**Search among crystals that contain niobium by maximum zone-centre phonon frequency without LO shift**

Which of 10 crystals that contain niobium has a maximum zone-centre phonon frequency without LO shift of 256.57 cm⁻¹, within 20.00 cm⁻¹? The maximum zone-centre phonon frequency without LO shift is calculated for one candidate at a time with LDA in VASP. From earlier calculations, the mean nearest-neighbour distance of every candidate is already known, as listed below.

```
candidate,mean nearest-neighbour distance (Å)
NbC (rock salt),2.215
TaNb2CN2 (Immm),2.171
NbAl2Ni (I-4m2),2.652
ScNbO4 (P-4m2),2.012
Ba2TiNbO6 (P4/mmm),2.166
NbMo (Cmmm),2.749
TaNbN2 (P4/mmm),2.176
TaNbSi2 (Pmmm),2.569
NbCo2Ir (P4/mmm),2.593
NbAlO4 (P-4m2),1.907
```

Among crystals that contain niobium, a larger mean nearest-neighbour distance has mostly gone with a lower maximum zone-centre phonon frequency without LO shift in earlier results, and the search uses this as a guide.

1. A first calculation, for TaNb2CN2, yields a maximum zone-centre phonon frequency without LO shift of 678.60 cm⁻¹.
2. Since the result is too high, the next candidate has a larger mean nearest-neighbour distance. NbAl2Ni, with 2.652 Å, gives 377.57 cm⁻¹.
3. The next candidate, NbMo, has a larger mean nearest-neighbour distance (2.749 Å), as the last result was too high. It gives 256.74 cm⁻¹.

With this crystal found, the search is complete after three runs.